Which of 13 crystals of two elements has a minimum direct gap of 2.8 eV, within 0.2 eV? We answer this by calculating one candidate at a time with PBE+D4 in CP2K. We already know the mean atomic mass of all candidates, as listed here.

```
candidate    structure  mean atomic mass (u)
CdSe5           Pmn2_1                 84.54
SrH2          fluorite                 29.88
KCl          CsCl type                 37.27
AlSb          wurtzite                 74.37
CaF2              Pnma                 26.02
CaO2            I4/mmm                 24.03
SiO2            P3_221                 20.03
GaS               R-3m                 50.89
CaCl2         fluorite                 36.99
CdS        zinc blende                 72.23
SrO          rock salt                 51.81
AgP2            P2_1/c                 56.61
InTe               R3m                121.21
```

To guide the choice, we rely on a trend seen in earlier results for crystals of two elements: where the mean atomic mass is higher, the minimum direct gap is mostly smaller.

The first calculation, for InTe, gives 0.2 eV. We are below the target and go to a lower mean atomic mass: the calculation for CdSe5, with a mean atomic mass of 84.54 u, yields 0.4 eV. Since we are below the target, we move to a lower mean atomic mass. AgP2, at 56.61 u, gives 0.6 eV. That is too low, so a crystal with a lower mean atomic mass is next: SrH2, with a mean atomic mass of 29.88 u. It gives 2.8 eV. The search is complete: this is the crystal we were after, found after four runs.